**Screening of films with (10-10) faces by maximum atomic spin moment**

To identify which of 12 films with (10-10) faces had a maximum atomic spin moment of 1.640 μB within 0.060 μB, the candidates were calculated individually with PBEsol in VASP. For each candidate, the density of states near the Fermi level obtained in earlier calculations is listed in the table that follows.

| candidate | crystal structure | film | DOS within 0.2 eV of the Fermi level (states/eV per atom) |
|---|---|---|---|
| FePd(10-10) | NiAs type | 6.9 Å | 0.8 |
| FeSe(10-10) | NiAs type | 9.7 Å | 1.1 |
| NbFe2(10-10) | P6_3/mmc | 8.1 Å | 1.5 |
| Be2Fe(10-10) | P6_3/mmc | 7.2 Å | 0.5 |
| Co(10-10) | hcp | 6.4 Å | 0.9 |
| NiPt(10-10) | R-3m | 6.2 Å | 1.7 |
| Fe5Si2Ge3(10-10) | – | 7 Å, Si at the surface | 0.8 |
| Mn3BiSb2(10-10) | – | 10 Å, Bi at the surface | 0.7 |
| MnAl2Si(10-10) | P6_3/mmc | 10.3 Å | 0.5 |
| CoAg(10-10) | R-3m | 5.4 Å | 1.2 |
| MgCo2(10-10) | P6_3/mmc | 4.1 Å | 1.6 |
| FeSn(10-10) | P6/mmm | 7.5 Å | 0.9 |

In earlier results for films with (10-10) faces, crystals whose density of states near the Fermi level was higher mostly had a smaller maximum atomic spin moment. Candidates were chosen with this in mind.

The first calculation, for FeSe(10-10), yielded 2.188 μB. To lower the result, a candidate with a higher density of states near the Fermi level was selected, namely MgCo2(10-10) (1.6 states/eV per atom). It gave 1.636 μB. This result identified the crystal that had been sought, after two runs.